### Screening crystals that contain chromium by effective hole mass

We search 8 crystals that contain chromium for an effective hole mass of 0.352 mₑ, within 0.070 mₑ. Candidates are calculated one by one with r2SCAN in VASP. The table below shows the minimum direct gap of each candidate, as found in earlier calculations.

| candidate | structure | minimum direct gap (eV) |
|---|---|---|
| CrAg2O4 | Cmcm | 1.187 |
| Cr4Se3S3 | R3 | 0.388 |
| Na2CrO4 | Cmcm | 2.888 |
| MgCr2O4 | I4_1/amd | 2.437 |
| LaCrS3 | R-3c | 0.770 |
| Li2CrO4 | Cmcm | 2.543 |
| CrSi2 | P6_422 | 0.787 |
| CrMoO6 | Amm2 | 2.152 |

Earlier results on crystals that contain chromium show minimum direct gap and effective hole mass rising together in most cases. So a larger minimum direct gap points to a larger effective hole mass.

The first calculation, for CrSi2, gives an effective hole mass of 1.150 mₑ.

This lies above the target. We move to a smaller minimum direct gap and pick Cr4Se3S3 (0.388 eV). It gives 0.379 mₑ.

So this crystal is the one. The search took two runs.